# Selection of a crystal by effective electron mass from crystals of space group P4/mmm

Which of 12 crystals of space group P4/mmm has an effective electron mass of 0.520 mₑ, within 0.010 mₑ? We calculated the effective electron mass with PBE in FLEUR, one candidate at a time.

As a starting point, the table below lists the minimum direct gap of each candidate as obtained in earlier calculations.

| candidate | minimum direct gap (eV) |
|---|---|
| LaAl2BiO6 | 3.135 |
| YSc2GaN4 | 0.306 |
| BaSrH4 | 1.150 |
| K2ClF | 4.963 |
| YBi2ClO4 | 1.674 |
| Cs5ICl4 | 4.052 |
| Ca2InAgO4 | 1.708 |
| SrMgBr4 | 2.029 |
| Sr2InAgO4 | 1.609 |
| Ba2InAgO4 | 1.464 |
| Ag2ClF | 2.187 |
| Ba2TiPbO6 | 1.049 |

The choice of candidates was guided by earlier results for crystals of space group P4/mmm, in which a larger minimum direct gap mostly goes with a larger effective electron mass.

The first candidate, Ba2InAgO4, gives an effective electron mass of 0.264 mₑ.

As the result falls short of the target, we turned to a crystal with a larger minimum direct gap, namely K2ClF (4.963 eV), which yields 0.514 mₑ.

With the tolerance met, this crystal is identified as the one sought.